The search covers 8 films that contain oxygen. The goal is an ionisation energy of 5.74 eV within 0.06 eV, calculated for each candidate in turn with RPBE+D3 in GPAW. The structures come from an earlier relaxation with PBE, not with the method used here. The following table shows, for each candidate, the band gap that earlier calculations report.

```
candidate       crystal structure                     film  band gap (eV)
Ga3InO6(100)                    –  12 Å, In at the surface            2.1
CdO(110)              zinc blende                    5.5 Å            0.9
Zn3CdO4(11-20)               P3m1                    8.4 Å            1.0
SiO2(0001)                 P3_221                    7.4 Å            3.7
AlGa3O6(100)                    –  12 Å, Al at the surface            2.5
MgZnO2(10-10)                R-3m                    5.3 Å            1.2
Ga2O3(100)                      –  12 Å, Ga at the surface            2.1
ZnBeO2(110)                 I-42d                    9.1 Å            2.7
```

Among films that contain oxygen, those with a larger band gap mostly have a higher ionisation energy in earlier results, and this guides our choice. You start with ZnBeO2(110), which gives 6.15 eV. That is too high, so the next candidate has a smaller band gap: AlGa3O6(100), with 2.5 eV. It gives 6.61 eV. AlGa3O6(100) goes against the rule of thumb and takes the value further from the target. Clearly the band gap alone does not decide, and you carry on. To bring the value down, you take Ga3InO6(100), with a smaller band gap (2.1 eV), and obtain 6.58 eV. The result lies above the target. You move to a smaller band gap and pick Zn3CdO4(11-20) (1.0 eV), which yields 5.73 eV. That matches the target of 5.74 eV, and the search ends after four runs.